**Share of Zn replaced by Cd required for a given density of ZnO (wurtzite)**

The objective is a density of 5.7 g/cm³ for ZnO (wurtzite), to within 0.1 g/cm³, by adjusting the share of Zn replaced by Cd. Each run is an r2SCAN calculation in VASP 6.6.1. Only the following settings can be evaluated: 0, 33.3, 50, 83.3 and 100 %.

A first calculation at 100 % yields 6.5 g/cm³. The first run used the setting at one end of the available range, and its result was too high. Only settings on one side therefore remain, and the next run uses 83.3 %. It gives 6.4 g/cm³. The previous step moved toward the target without reaching it. A run further on, at 50 %, yields 6.2 g/cm³. The change was in the correct direction but insufficient, so the search continues further to 0 %, where the value is 5.7 g/cm³. The result is close enough to the target, and the search stops after four runs.